A search among crystals that contain lithium for a wanted mean nearest-neighbour distance

Among 12 crystals that contain lithium, which one has a mean nearest-neighbour distance of 1.4650 Å, within 0.0400 Å? To answer this, we calculate the mean nearest-neighbour distance with PBE+D3 in CP2K, one candidate after another. The table gives the mean atomic mass of each candidate. These values are known in advance.

| candidate | mean atomic mass (u) |
|---|---|
| Li2GaInO4 (P-3m1) | 32.8 |
| SrLiAl2InP4 (P-42m) | 43.0 |
| LiAlAg2 (Heusler) | 62.4 |
| Li2InAs (P4/mmm) | 50.9 |
| Li2HgSiTe4 (I-42m) | 94.1 |
| LiIn2AgTe4 (I-4) | 106.9 |
| K5LiSe3 (P-62m) | 48.8 |
| Li2InSb (P4/mmm) | 62.6 |
| LiH2BrO (Cmcm) | 21.0 |
| LiInO (P4/mmm) | 45.9 |
| LiPb (CsCl type) | 107.1 |
| LiZn (R-3m) | 36.2 |

We draw on earlier results for crystals that contain lithium. In these, a higher mean atomic mass usually comes with a larger mean nearest-neighbour distance. The search is guided accordingly. We begin with LiInO. The result is 2.1627 Å. The result lies above the target. We therefore turn to a crystal with a lower mean atomic mass: LiH2BrO, at 21.0 u. Its value is 1.4681 Å. The result matches the target of 1.4650 Å. This crystal is the one sought.